# A search among crystals of space group R-3m for a prescribed effective hole mass

The aim is to identify, from 11 crystals of space group R-3m, a crystal whose effective hole mass equals 0.61 mₑ with a tolerance of 0.06 mₑ. Candidates are calculated one after another with r2SCAN in VASP 6.6.1. The band gap of each candidate, known from earlier calculations, is listed below.

```
candidate,band gap (eV)
Li4MgP2,1.16
SiGe5N8,2.66
YSc2AlN4,0.56
NaPt2S3,1.21
Zn2Al3InO8,3.46
Mg4SnSe3S2,1.29
MnTl4SnF12,2.81
Ca3Mn2O8,1.45
NaAsF4,4.29
LiAg7O4,0.67
Li3AgSe2,1.95
```

The choice of candidates is guided by the observation, from earlier results for crystals of space group R-3m, that a larger band gap tends to coincide with a larger effective hole mass.

The first candidate, Zn2Al3InO8, gives an effective hole mass of 1.77 mₑ. Since the result lies above the target, the next candidate should have a smaller band gap. The choice is Li3AgSe2 (1.95 eV), giving 0.60 mₑ. The result agrees with 0.61 mₑ within the tolerance, so this crystal is the one sought.